This search uses G0W0@LDA in ABINIT to find out at which biaxial strain in the (001) plane the minimum direct gap of LiCl (rock salt) comes to 9.271 eV, within 0.010 eV. For the record, PBEsol was used to relax the crystal structures before these values were calculated. The available settings are limited to -2, -1, 0, +1 and +2 %.

The search opens with a run at 0 %. The result is 9.193 eV. The result falls short of the target. To see which way to go, a second run at +1 % follows, giving 9.097 eV.

By a linear estimate from the last two points, the target sits at about -0.8 %. The run at -1 %, the closest available, gives 9.240 eV. The last step went the right way but not far enough, so the next run goes further, to -2 %. It gives 9.268 eV. This result is within tolerance, and the search is done.